## Finding a crystal with a given formation energy among crystals that contain niobium

We look for a crystal with a formation energy of 0.3270 eV/atom, within 0.0300 eV/atom, among 10 crystals that contain niobium. Each candidate is calculated separately with PET-OMat-S, using UPET. The table below gives the volume per atom of each candidate, taken from earlier calculations.

```
candidate  structure  volume per atom (Å³)
NbCo2Ag        Pm-3m                14.238
TaNbC           P3m1                14.134
TiNbCu2         P2/m                14.695
TaNbCo9W         R3m                11.865
TiNb3Co8        P3m1                12.555
NbCrMo4N6       P3m1                 9.995
TiNbV2N4        P3m1                11.206
NbMnBi2        P-3m1                23.918
Zr2NbGe6        C222                17.713
Nb3W3C5           Cm                11.833
```

Earlier results for crystals that contain niobium show that those with a larger volume per atom mostly have a higher formation energy. This trend guides the choice of the next candidate. For NbCrMo4N6, the first candidate, the result is -0.5607 eV/atom. Since the last result is too low, Zr2NbGe6 is chosen next for its larger volume per atom of 17.713 Å³. The calculation gives -0.4783 eV/atom. The value is below the target. The next candidate therefore has a larger volume per atom: NbMnBi2, at 23.918 Å³, gives 0.3464 eV/atom. This crystal is therefore the one that was looked for, and the search ends here.